Calculations with PBEsol in GPAW search 16 films with (100) faces for a work function of 4.600 eV, within 0.090 eV, one candidate at a time.

For each candidate, earlier calculations already provide the mean nearest-neighbour distance. The following table summarises these values.

```
candidate,crystal structure,film,mean nearest-neighbour distance (Å)
Ba3Al2Si2(100),Immm,6.4 Å,2.8592
Hf3Si2(100),P4/mbm,7.0 Å,2.5981
Zr2SiGe(100),Pmn2_1,3.8 Å,2.6032
PdPtSiGe(100),Pmn2_1,7.1 Å,2.4048
Pd2SiGe(100),P2_1,14.8 Å,2.4695
WMoSi4(100),Cmmm,9.1 Å,2.5317
Hf2Si3Ge(100),C2,4.4 Å,2.5077
KGa2In2(100),I4/mmm,11.5 Å,2.8461
WSiGe(100),Ibam,12.0 Å,2.5846
GaMoAs(100),I4mm,6.6 Å,2.6089
Al5Ga(100),C2/m,12.1 Å,2.7953
MnP(100),Pnma,5.1 Å,2.2791
Na3In(100),I4/mmm,7.3 Å,3.2592
Mn2SiGe(100),P2_1,4.6 Å,2.3812
CaCO(100),I4mm,7.2 Å,1.6397
CuSe2(100),Pnnm,10.0 Å,2.3849
```

Earlier results for films with (100) faces show that those with a larger mean nearest-neighbour distance mostly have a smaller work function, and this guides the choice of the next candidate. First in line is WMoSi4(100), with a calculated work function of 4.363 eV. Too low, so we pick a crystal with a smaller mean nearest-neighbour distance. The choice is PdPtSiGe(100), at 2.4048 Å, which gives 4.768 eV. The last two results, joined by a straight line, reach the target at a mean nearest-neighbour distance of about 2.4574 Å. Next comes Pd2SiGe(100), the closest left at 2.4695 Å, which gives 4.637 eV. The search therefore ends with this crystal, after three runs.